The target is a density of 11.70 g/cm³ for TaNb3Bi4 (Pmm2), to within 0.03 g/cm³. The setting varied is pressure, and each run uses PBE in VASP. Calculations are available only at the following settings: 0, 1.5, 3 and 6 GPa.

The first run, at 0 GPa, gives 11.56 g/cm³. At this point the value is too low. From physics, pressure raises the density, so 1.5 GPa comes next, with a result of 11.72 g/cm³. With that, the result lies within the tolerance, and the search stops after two runs.